# Finding a crystal with a given ionisation energy among films with (110) faces

Among 11 films with (110) faces, which one has an ionisation energy of 8.14 eV, within 0.10 eV? To answer this, we calculate the ionisation energy with PBE in SIESTA, one candidate after another.

The band gap of each candidate is known from earlier calculations. The values are listed below.

```
candidate       crystal structure                     film  band gap (eV)
SiO2(110)                     I-4                   18.8 Å            3.9
InBi(110)             zinc blende                    9.7 Å            0.2
HfGeTe4(110)               Cmc2_1                    7.7 Å            0.5
Sc2Si2O7(110)                C2/m                    5.1 Å            3.6
SrCaPBr(110)               P4/mmm                    6.1 Å            1.1
HfSnS4(110)                     –    8 Å, S at the surface            0.7
BN(110)               zinc blende                   12.8 Å            2.5
InAs(110)                       –  11 Å, As at the surface            0.6
GaCuSe2(110)                I-42d                    4.0 Å            1.9
Cs2TlFeF6(110)              Fm-3m                    6.6 Å            1.7
LiH(110)                rock salt                   18.3 Å            3.0
```

Among films with (110) faces, a larger band gap mostly goes with a higher ionisation energy. We use this to guide the search.

The first candidate is HfGeTe4(110). Its ionisation energy comes out as 4.69 eV. The value is too low. A larger band gap is called for, so Sc2Si2O7(110) comes next (3.6 eV). The result is 6.80 eV. The result lies below the target. We therefore turn to a crystal with a larger band gap: SiO2(110), at 3.9 eV. Its value is 8.15 eV. The result matches the target of 8.14 eV. This crystal is the one sought.